**How to find the biaxial strain in the (001) plane that gives ZnSiO3 (Ibam) a wanted band gap**

Here we search for the biaxial strain in the (001) plane that gives ZnSiO3 (Ibam) a band gap of 3.372 eV, with a tolerance of 0.007 eV, by running PBEsol calculations in Quantum ESPRESSO. Runs are available at -1.5, 0, +1.5 and +3 % and at no other settings.

The first run, at 0 %, gives 3.432 eV. We are above the target, so we need a second point to see the trend. At +3 % we get 3.370 eV. This is within the tolerance of the target, so the search ends here after two runs.